### The mean nearest-neighbour distance of crystals that contain strontium: a search for a given value

Of 15 crystals that contain strontium, the aim was to identify one with a mean nearest-neighbour distance of 1.56 Å, to within 0.03 Å. The mean nearest-neighbour distance was obtained with LDA in SIESTA, candidate by candidate. For all candidates, the mean atomic mass had already been established. It is listed below.

```
candidate           mean atomic mass (u)
Sr2ZrNbO6 (P4/mmm)                    46
Sr2ZrSnO6 (I4/m)                      48
BaSrTl4O4 (P2/m)                     111
Sr2TaInO6 (Fm-3m)                     57
SrCaSn2O6 (P4/mmm)                    46
Sr4S3O (Pm-3m)                        58
SrGa2Ag3 (P6/mmm)                     92
SrTiO3 (P4/mbm)                       37
SrNbSeO2 (P4/mmm)                     58
SrZn2P2 (P-3m1)                       56
BaSrSi4 (P2/m)                        56
Sr2AlSbO6 (Fm-3m)                     42
SrFePbBi (I4/mmm)                    140
SrPbO2 (Pmc2_1)                       82
SrCN2 (R-3m)                          32
```

Among crystals that contain strontium, earlier results had shown that a higher mean atomic mass was mostly accompanied by a larger mean nearest-neighbour distance. I used this to choose the next candidate.

1. First, Sr2TaInO6 was calculated, with a result of 2.15 Å.
2. This was too high, so a crystal with a lower mean atomic mass was tried next: SrCN2, with a mean atomic mass of 32 u. It gave 1.58 Å.

This was the crystal that had been sought, and the search ended there.